Finding the right strain along [0001] under uniaxial stress for the volume per atom of Al5As2PN2 (R3m)

You wanted to know what strain along [0001] under uniaxial stress brings the volume per atom of Al5As2PN2 (R3m) to 17.20 Å³, give or take 0.01 Å³. I ran PBE calculations in VASP 6.6.1 to find out. Bear in mind that the only settings available for runs are -2.4, -1.6, -0.8 and 0 %.

To begin with I did a run at 0 % and got 17.38 Å³.
So far the value had come out too high. As stretching a crystal usually gives it more volume, the sensible next step was -1.6 %, and that run gave 17.26 Å³.
Fitting a straight line to the last two runs points to about -2.40 %. The run at -2.4 %, as close to that as the settings allow, gave 17.20 Å³.
That falls within the tolerance, so no further runs were needed.